Our question: which of 14 crystals of four elements has a band gap of 0.866 eV, within 0.100 eV? We calculate the band gap for one candidate at a time, with HSE06@PBE in GPAW 26.7.0. The structures used here were not relaxed with the same method. They had been relaxed with PBEsol first. Each candidate's mean atomic mass is known in advance. The table gives it:

```
candidate     structure  mean atomic mass (u)
Cd6HgPbSe8           Pm                107.13
Al5GaSbAs5           Pm                 58.42
NaTa2AgO6          Amm2                 58.88
Li2AlGaTe4          I-4                 77.62
ZnCd2SeS2          P3m1                 72.22
LiLaW2S8            I-4                 64.17
MgZnHg2Se4         Pmm2                100.84
ZrHf2SnO8            P1                 57.91
LiGaTeS             R3m                 59.08
Zn3AuSbO6          R-3c                 55.53
Al2GaIn2As5        Imm2                 72.79
Na10In2Se3S5         P1                 42.84
HfGeSn2O8          Pmmm                 51.38
LiNbBi2O6            Pm                 61.38
```

For crystals of four elements, past results show a trend. When the mean atomic mass is higher, the band gap is mostly smaller. We let this guide the search.

Candidate one is ZrHf2SnO8, with a result of 5.244 eV. Since the value exceeds the target, the next candidate should have a higher mean atomic mass. This is Cd6HgPbSe8, at 107.13 u, which yields 0.877 eV. This crystal is the one we were looking for.